Which of the 12 crystals of space group R3m that contain carbon has an elastic constant C13 of 98.1 GPa? A result within 6.0 GPa is accepted, and the elastic constant C13 is obtained for each candidate separately from SevenNet-0 calculations in SevenNet.

Earlier calculations give the formation energy of the candidates, which is tabulated below.

| candidate | formation energy (eV/atom) |
|---|---|
| HfSnCO | -1.1590 |
| TiTaSiC | -0.7666 |
| HfVWC2 | -0.4752 |
| LaLuCO | -1.6593 |
| K5AuCO | -0.0210 |
| ZrTaSiC | -0.6920 |
| Hf2PC | -0.5642 |
| ZrHfAl4C5 | -0.4398 |
| In2CS | 0.2524 |
| HfTaSiC | -0.7168 |
| Sc2Al2GeC2 | -0.1231 |
| K5AuCS | -0.0893 |

The selection is guided by earlier results for crystals of space group R3m that contain carbon, in which a higher formation energy mostly accompanies a lower elastic constant C13.

The first candidate chosen is Sc2Al2GeC2. Its elastic constant C13 is calculated as 70.3 GPa. A value below the target calls for a crystal with a lower formation energy. The choice falls on ZrHfAl4C5 (-0.4398 eV/atom), which yields 73.9 GPa. As the result is too low, ZrTaSiC is taken next, its formation energy of -0.6920 eV/atom being lower. The calculation gives 135.6 GPa. A straight line through the last two results puts the target at a formation energy of about -0.5387 eV/atom. Of the remaining candidates, Hf2PC comes nearest (-0.5642 eV/atom), and it gives 97.0 GPa. This result is within the tolerance of the target, so the search among the crystals is complete.